## Search among crystals of space group P4_2/mmc for a crystal with a set maximum zone-centre phonon frequency without LO shift

Among 14 crystals of space group P4_2/mmc, a crystal with a maximum zone-centre phonon frequency without LO shift of 629.14 cm⁻¹, within 20.00 cm⁻¹, is sought. Candidates are calculated one after the other with PBEsol in the unnamed plane-wave code. Earlier calculations provide the mean nearest-neighbour distance of every candidate, as shown below.

| candidate | mean nearest-neighbour distance (Å) |
|---|---|
| AlWMo2 | 2.53 |
| NiO | 1.86 |
| CoO | 1.85 |
| Ta2AlW | 2.61 |
| TaPtMo2 | 2.57 |
| LiPbP | 2.53 |
| AgGeAs | 2.55 |
| PtSe | 2.43 |
| AgSnAs | 2.61 |
| PtO | 2.04 |
| LiCuS | 2.38 |
| MoH | 1.82 |
| CuS | 2.27 |
| AgPbAs | 2.62 |

Among crystals of space group P4_2/mmc, a larger mean nearest-neighbour distance has mostly been found together with a lower maximum zone-centre phonon frequency without LO shift in earlier results. The choice of the next candidate is guided by this.

A first calculation was made for NiO, giving 671.21 cm⁻¹.

Since the result was too high, PtO was chosen next for its larger mean nearest-neighbour distance of 2.04 Å. A value of 634.08 cm⁻¹ was obtained.

The result matches the target, 629.14 cm⁻¹, and this crystal is accepted. The search is completed after two runs.